The task is to find, among 8 films with (110) faces, a crystal with an ionisation energy of 6.4 eV, within 0.1 eV. Candidates are calculated one at a time with PBEsol in VASP. The calculations used structures previously relaxed with LDA. Previously calculated values of band gap are as follows.

| candidate | crystal structure | film | band gap (eV) |
|---|---|---|---|
| GaAs(110) | Pa-3 | 12.2 Å | 0.214 |
| Zn2Ge2As3P(110) | – | 8 Å, P at the surface | 0.396 |
| SrF2(110) | fluorite | 10.0 Å | 5.611 |
| ZnGeAs2(110) | – | 8 Å, As at the surface | 0.318 |
| ZrO2(110) | I4_1/amd | 7.0 Å | 3.334 |
| RbKCl2(110) | P4/mmm | 6.3 Å | 4.904 |
| TiO2(110) | rutile | 6.4 Å | 2.422 |
| AlAgTe2(110) | I-42d | 6.6 Å | 0.602 |

As a guide, earlier data on films with (110) faces show that the ionisation energy is mostly higher for those whose band gap is larger.

First, AlAgTe2(110) is calculated. Its ionisation energy is 5.4 eV. This is below the target, so the next candidate has a larger band gap: ZrO2(110), with a band gap of 3.334 eV. It gives 5.8 eV. The result is too low. The next candidate, RbKCl2(110), has a larger band gap (4.904 eV) and gives 6.0 eV. Since the value falls short of the target, a crystal with a larger band gap is chosen next. This is SrF2(110), at 5.611 eV, which gives 6.4 eV. The result agrees with the target of 6.4 eV within the tolerance. The search ends with this crystal.